The task is to find the pressure at which HfTi6C7 (R-3m) has a volume per atom of 10.190 Å³, to within 0.030 Å³. The calculations use MACE-MPA-0 in MACE. For this question, results exist at 0, 4, 8 and 12 GPa only.

A first calculation at 8 GPa yields 10.242 Å³.
The value so far is too high. Since pressure lowers the volume per atom, the next setting to try is 12 GPa, which gives 10.111 Å³.
Between 8 GPa and 12 GPa, two adjacent settings, the computed value passes 10.190 Å³, but neither result is within the tolerance. 8 GPa is the closer one, with 10.242 Å³. Interpolating linearly, the target would be reached at about 9.6 GPa.